## Screening of crystals that contain gallium for a target volume per atom

To identify a crystal with a volume per atom of 19.86 Å³ (tolerance 0.50 Å³) among 16 crystals that contain gallium, candidates were calculated sequentially with LDA in SIESTA 5.4.2. The table below gives the mean atomic mass for each candidate.

| candidate | structure | mean atomic mass (u) |
|---|---|---|
| Mg2GaAuS4 | I-42m | 55.4 |
| Ga3InAs2P2 | Cm | 67.0 |
| Ga2In3AsP4 | R3m | 68.3 |
| Al4GaN5 | Imm2 | 24.8 |
| ZrGa2 | Cmcm | 76.9 |
| MgGa4CdO8 | F-43m | 38.8 |
| Ga4SbAsP2 | Cm | 67.2 |
| AlGaSe3 | R32 | 66.7 |
| GaAlN2 | P3m1 | 31.2 |
| SrGa2Ir3 | P6/mmm | 134.0 |
| AlGaIn2P4 | R3m | 56.3 |
| Li4Ga4Se5S3 | P3m1 | 49.9 |
| GaBAsN | Pmm2 | 42.4 |
| GaInPt | half-Heusler | 126.5 |
| Ga4Sb2AsP | P3m1 | 78.5 |
| Ga2BAs2P | Imm2 | 55.2 |

Among crystals that contain gallium, a higher mean atomic mass has mostly been found together with a larger volume per atom in earlier results. This trend is used to select candidates.

For AlGaIn2P4, the first candidate, the calculated volume per atom is 22.56 Å³. Too high. Moving to a lower mean atomic mass, the next run is MgGa4CdO8 (mean atomic mass 38.8 u), with a result of 10.82 Å³. A linear estimate from the last two results gives a mean atomic mass of roughly 52.3 u. The closest remaining candidate is Li4Ga4Se5S3 (49.9 u), with a result of 20.15 Å³. The result matches the target, which identifies this crystal as the one sought and ends the search.